**Finding the thickness of a film with (100) faces at which YSc2InN4 (I-4m2) reaches a target ionisation energy**

Which thickness of a film with (100) faces gives YSc2InN4 (I-4m2) an ionisation energy of 3.763 eV? We accept results within 0.002 eV. The calculations use Quantum ESPRESSO with PBEsol. The choice is limited to 4.6, 6.9, 9.2 and 11.5 Å. A run at a setting in between is not possible.

Our first calculation is at 9.2 Å. It yields 3.768 eV. This lies above the target. A second run at 4.6 Å shows the direction. It gives 3.612 eV. The runs at 4.6 Å and 9.2 Å bracket the target. The next run is at 6.9 Å, in between. The result is 3.763 eV. The result lies within the tolerance of the target value. We stop.

The runs are summed up in the table that follows. They appear in the order in which they were made.

```
thickness (Å)  ionisation energy (eV)
9.2                             3.768
4.6                             3.612
6.9                             3.763
```